### Crystals of space group P1 that contain selenium: screening by maximum zone-centre phonon frequency without LO shift

This record asks which of 11 crystals of space group P1 that contain selenium has a maximum zone-centre phonon frequency without LO shift of 233.1 cm⁻¹, to within 8.0 cm⁻¹. The maximum zone-centre phonon frequency without LO shift is calculated for one candidate at a time with PET-MAD-S 1.6 in UPET. Values of volume per atom from earlier calculations are listed for every candidate below.

\begin{tabular}{lr}
\hline
candidate & volume per atom (Å³) \\
\hline
ScAlCu2SeS3 & 20.29 \\
ZrZnCu2Se3S & 22.16 \\
ZnCu2GeTe2Se2 & 24.43 \\
SiGeSeS3 & 24.29 \\
AlTlCu2SeS3 & 21.04 \\
ZnAu2GeTe2Se2 & 27.49 \\
ZnAg2GeTe2Se2 & 27.60 \\
Li2ZnGeTe2Se2 & 26.48 \\
ZnCu2SiSe3S & 20.29 \\
AlInCu2SeS3 & 20.51 \\
AlGaCu2SeS3 & 19.24 \\
\hline
\end{tabular}

For crystals of space group P1 that contain selenium, earlier results link a larger volume per atom to a lower maximum zone-centre phonon frequency without LO shift in most cases, so candidates were chosen with this in mind.

Starting with Li2ZnGeTe2Se2, the calculated maximum zone-centre phonon frequency without LO shift is 358.3 cm⁻¹.

As the result exceeds the target, the next candidate has a larger volume per atom. ZnAg2GeTe2Se2 (27.60 Å³) yields 236.4 cm⁻¹.

The search ends with this crystal, whose result is within the tolerance.